### A search over the biaxial strain in the (0001) plane for a wanted minimum direct gap of BN (P6_3/mmc)

The aim of this experiment is to find the biaxial strain in the (0001) plane at which BN (P6_3/mmc) has a minimum direct gap of 3.292 eV, with a tolerance of 0.020 eV. The runs use PBE in GPAW. Structural relaxation was not part of these runs. It had been done before, with rev-vdW-DF2. The possible settings for a run are limited to -2, -1, 0, +1 and +2 %, so the answer has to be found among these values.

The first run, at 0 %, gives 3.454 eV.

A second run at +1 % is needed, as the value is too high and one point alone cannot show which way to go. It yields 3.380 eV.

A straight line through the last two runs reaches the target at about +2.2 %. The nearest available setting is +2 %, which gives 3.301 eV.

This value satisfies the tolerance, so the protocol stops at this point.

To close the protocol, the runs are listed below in the same order in which they were made.

| strain (%) | minimum direct gap (eV) |
|---|---|
| 0 | 3.454 |
| 1 | 3.380 |
| 2 | 3.301 |